The volume per atom of crystals that contain tungsten and the search for a given value

Using rev-vdW-DF2 in CP2K, I calculated the volume per atom for one candidate at a time, to find which of 11 crystals that contain tungsten reaches 19.674 Å³ within 0.400 Å³.

The mean atomic mass is already known for every candidate and is listed below:

```
candidate    structure  mean atomic mass (u)
W3MoTe3SeS4         Pm                103.12
WMoBi2I2         P-6m2                158.59
W2Mo2SeS7           Pm                 71.91
Ti3Al2W3C4       P-3m1                 66.43
W2TeS3            Imm2                 98.58
VWMoSi6           Fmm2                 55.47
WS2          CdI2 type                 82.65
V2WMo2C5          R-3m                 53.77
ZrW3Se2S6         Imm2                 82.75
WMoSe2S2            Pm                 83.64
WSnS4            P-3m1                 71.80
```

To choose the next candidate, I relied on earlier results for crystals that contain tungsten: those with a higher mean atomic mass mostly show a larger volume per atom.

Starting with W3MoTe3SeS4, I obtained a volume per atom of 21.541 Å³. Since this exceeds the target, I turned to a crystal with a lower mean atomic mass, namely W2TeS3 (98.58 u), and obtained 20.377 Å³. The result being too high, the next candidate was WMoSe2S2, which has a lower mean atomic mass (83.64 u). It gave 19.581 Å³. This is the crystal I was looking for, so the search ends here.